## Reaching a wanted density in Co3NiSi8 (R-3m): a scan of the pressure

For Co3NiSi8 (R-3m), the pressure is varied until the density reaches 5.085 g/cm³ within 0.020 g/cm³, with each run calculated by PBE in Quantum ESPRESSO. At settings other than 0, 5, 10 and 20 GPa, no runs could be done.

A first run at 0 GPa results in 4.937 g/cm³.

Up to this point the value was too low. It is known that pressure raises the density, so the search moved to 10 GPa and obtained 5.195 g/cm³.

A linear estimate based on the last two runs points to about 5.7 GPa. We therefore run at 5 GPa, the closest available setting, and obtain 5.074 g/cm³.

This meets the target within the tolerance, which ended the search.

For reference, the runs above are listed in the table below in the order they were performed.

```
pressure (GPa)  density (g/cm³)
0                         4.937
10                        5.195
5                         5.074
```